Using VASP with PBEsol, runs at several values of the biaxial strain in the (001) plane are made until the volume per atom of CoNiSi4 (P4/mmm) is within 0.03 Å³ of 12.41 Å³. Runs are available only at the following settings: -4.5, -3, -1.5 and 0 %.

A first run at -4.5 % yields 12.23 Å³. Going to -1.5 % is the natural next step, because the value is too low and stretching a crystal usually gives it more volume. The run at -1.5 % gives 12.50 Å³. From a straight line through the two latest results, the target should be reached at roughly -2.5 %. At -3 %, the nearest setting available, the result is 12.36 Å³. Between -3 % and -1.5 % there is no available setting, and neither of them comes within the tolerance of the target. The target, 12.41 Å³, still lies between their two results. The closer of the pair is -3 %, at 12.36 Å³, and a straight-line estimate places the target at about -2.5 %.